# Finding the thickness of a film with (11-20) faces that gives TiSiC2 (R3m) a target surface energy

We look for the thickness of a film with (11-20) faces at which TiSiC2 (R3m) has a surface energy of 2.342 J/m², within 0.004 J/m², using PET-MAD-S 1.6+D3(BJ) calculations in UPET 0.3.1. Calculations are available only at the following settings: 4.8, 6.3, 7.9 and 9.5 Å.

We start at 7.9 Å and obtain 2.366 J/m².

This is too high, and one run does not show which way to go. A second run at 6.3 Å gives 2.367 J/m².

The result moved the wrong way, so the next run is at 9.5 Å, on the other side. It yields 2.342 J/m².

This lies within the tolerance of the target, so the search ends after three runs.